This search covers 9 crystals that contain zirconium. We seek a density of 3.95 g/cm³ within 0.20 g/cm³. Each candidate is calculated in turn with PBE in Quantum ESPRESSO.

Below, each candidate appears with its known mean atomic mass.

| candidate | mean atomic mass (u) |
|---|---|
| ZrTaCN (R3m) | 74.55 |
| Zr3HfNi7Ge6 (R-3m) | 76.40 |
| ZrHfTi2O8 (C2/m) | 41.12 |
| ZrTiN2 (R-3m) | 41.78 |
| ZrTiSi4 (F222) | 41.91 |
| ZrGe3O8 (Amm2) | 36.43 |
| PbZrO3 (Amm2) | 69.28 |
| ZrTiH4 (C2/m) | 23.85 |
| BaZrSi3O9 (P-6c2) | 32.63 |

For crystals that contain zirconium, mean atomic mass and density mostly rise together in earlier results. A higher mean atomic mass therefore suggests a higher density.

A first calculation, for ZrTiN2, gives 6.37 g/cm³. Too high, so a crystal with a lower mean atomic mass is tried: BaZrSi3O9, at 32.63 u, which gives 3.68 g/cm³. The last two results suggest, by a linear estimate, a mean atomic mass of about 33.55 u. ZrGe3O8 is closest among those left, at 36.43 u. It yields 5.36 g/cm³. The search found no matching crystal. Judging by the results and the guiding rule, the wanted mean atomic mass lies between 32.63 u and 36.43 u. The untried candidates all fall outside these limits. Of the computed crystals, BaZrSi3O9 came nearest, at 3.68 g/cm³.